For Si (P6_3/mmc), we look for the strain along [11-20] under uniaxial stress at which the band gap equals 0.89 eV to within 0.01 eV. Each run uses G0W0@PBE in ABINIT 10.8.3. Structures used here come from earlier relaxations with r2SCAN. Runs are possible only at 0, +0.5, +1 and +1.5 %, so the answer is limited to these settings.

At 0 %, the first result is 0.97 eV.

Run one was made at the edge of the available settings. Its value was too high, which leaves settings on one side only. Setting +0.5 % comes next and gives 0.89 eV. This is within the tolerance, so the search stops here.